### A crystal with a chosen minimum direct gap among crystals that contain magnesium

Finding which of the 10 crystals that contain magnesium has a minimum direct gap of 3.51 eV, within 0.10 eV, meant calculating the candidates one after the other, which I did with rSCAN in VASP 6.6.1.

The following table gives the volume per atom of all the candidates, as found in earlier calculations.

| candidate | volume per atom (Å³) |
|---|---|
| MgBe2P2 (P-3m1) | 14.17 |
| MgO (wurtzite) | 11.67 |
| MgO (P6_3/mmc) | 10.88 |
| MgS (P6_3mc) | 22.49 |
| Mg2ZrSnO6 (Fm-3m) | 13.07 |
| MgSiP2 (I-42d) | 20.72 |
| MgCd4Se5 (I-4m2) | 28.30 |
| MgSe2 (P6_3/mmc) | 24.66 |
| MgB2C2 (P-3m1) | 7.32 |
| Mg2In2CdSiO8 (Cm) | 11.90 |

The choice was guided by earlier results for crystals that contain magnesium, where those with a larger volume per atom mostly have a smaller minimum direct gap. To begin with I took MgBe2P2, which gave 3.12 eV. To bring the value up, the next candidate needed a smaller volume per atom, so I took Mg2In2CdSiO8 (11.90 Å³), which gave 2.01 eV. Against expectation, the value for Mg2In2CdSiO8 drifted away from the target, a sign that the volume per atom is not all that matters. I went on searching. Since the result was below the target, I moved to MgB2C2, with a smaller volume per atom of 7.32 Å³, and got 3.46 eV. This time the result was 3.46 eV for MgB2C2, close enough to 3.51 eV, and three runs had been enough.